Finding the biaxial strain in the (10-10) plane at which SrRu2O6 (P-31m) has a desired strain normal to the plane

To establish the biaxial strain in the (10-10) plane at which the strain normal to the plane of SrRu2O6 (P-31m) equaled −1.43 % to within 0.10 %, a series of r2SCAN calculations was run in the unnamed plane-wave code. Only the settings -1.6, -0.8, +0.8 and +1.6 % were available for the calculations.

The starting point was −1.6 %, with a result of 1.48 %.
The value obtained so far was too high. Since a crystal that is stretched in a plane usually gets thinner across it, the search moved to +0.8 %, which gave −0.75 %.
A straight line through the last two runs reached the target at about +1.53 %. The nearest available setting, +1.6 %, gave −1.46 %.
This met the target of −1.43 % within the tolerance, completing the search after three runs.